For PbSb2O6 (P-31m), the strain along [1-100] under uniaxial stress was sought at which the band gap equals 1.85 eV to within 0.01 eV, using VASP with PBEsol. Runs can be carried out at -0.75, 0, +0.75 and +1.5 % and at no other settings.

The first setting tested was +0.75 %, giving 1.87 eV. Being above the target, this value calls for a second run to show which way to go. At 0 %, 1.90 eV was obtained. A straight line through the last two runs reaches the target at about +1.25 %. The nearest available setting, +1.5 %, gave 1.84 eV. At +1.5 %, the result of 1.84 eV satisfies the target of 1.85 eV. In total, three runs were needed.